Setting the density of states near the Fermi level of Co3Pt2 (P-3m1) by biaxial strain in the (0001) plane

This search determines the biaxial strain in the (0001) plane that brings the density of states near the Fermi level of Co3Pt2 (P-3m1) to 1.07 states/eV per atom (tolerance 0.01 states/eV per atom). Each run is an SOGGA11 calculation in VASP. Runs are available only at -1.5, -0.75, 0, +0.75 and +1.5 %.

The first run, at +0.75 %, gives 1.11 states/eV per atom.

This is too high, and one run does not show which way to go, so a second run is made at +1.5 %. It gives 1.15 states/eV per atom.

From the last two runs, a straight line places the target at roughly 0.00 %, so the nearest available setting, 0 %, is run next and gives 1.07 states/eV per atom.

The value falls inside the tolerance, and the search ends here.